To find which of 12 crystals of space group P-3m1 reaches a formation energy of -0.7242 eV/atom, to within 0.0700 eV/atom, the candidates go through PBE+D3(BJ) calculations in VASP one at a time.

The table shows the mean nearest-neighbour distance for every candidate, taken from earlier calculations.

| candidate | mean nearest-neighbour distance (Å) |
|---|---|
| Ga2CdGeO6 | 1.93 |
| Sn2TeSe3 | 2.79 |
| Mo2TeS3 | 2.46 |
| CdF2 | 2.31 |
| Ga2SeS | 2.41 |
| V2SeS3 | 2.36 |
| Li2VF6 | 1.80 |
| Mo2SeS3 | 2.42 |
| Al2CuSnO6 | 1.91 |
| NiO2 | 1.88 |
| TiSnS4 | 2.50 |
| GaTlTeSe | 2.67 |

Among crystals of space group P-3m1, a larger mean nearest-neighbour distance has mostly gone with a higher formation energy in earlier results, and the search uses this to pick candidates.

1. We begin with Ga2CdGeO6. Its formation energy comes out as -1.5054 eV/atom.
2. The result lies below the target. We move to a crystal with a larger mean nearest-neighbour distance, CdF2 (2.31 Å), and get -2.1373 eV/atom.
3. Against the rule of thumb, CdF2 takes us further from the target. The mean nearest-neighbour distance is evidently not the only thing that counts, and the search continues. Since the result is too low, the search turns to Sn2TeSe3, whose mean nearest-neighbour distance is larger at 2.79 Å. Its result is -0.2932 eV/atom.
4. A straight line through the last two results puts the target at a mean nearest-neighbour distance of about 2.68 Å. Of the crystals left, GaTlTeSe comes nearest, at 2.67 Å, and gives -0.1889 eV/atom.
5. The value for GaTlTeSe moves the wrong way, showing that more than mean nearest-neighbour distance matters. The search carries on. Since the result is too high, the search turns to Mo2TeS3, whose mean nearest-neighbour distance is smaller at 2.46 Å. Its result is -0.7698 eV/atom.

This is the crystal the search was looking for, found after five runs.